At what strain along [11-20] under uniaxial stress does the transverse strain of SrZn2Sb2 (P-3m1) reach −0.896 %, within 0.090 %? To be settled by PBEsol calculations in VASP. The available settings are -3, -1.5, +1.5 and +3 %. No runs are possible between or beyond them.

At −1.5 % the result is 0.420 %. As the value is too high and a crystal that is stretched in one direction usually shrinks across it, the search moves to +1.5 %. This gives −0.436 %. The last two runs, joined by a straight line, meet the target at roughly +3.1 %. Using +3 %, the nearest available, gives −0.942 %. Inside the tolerance, so search finished. Total: three runs.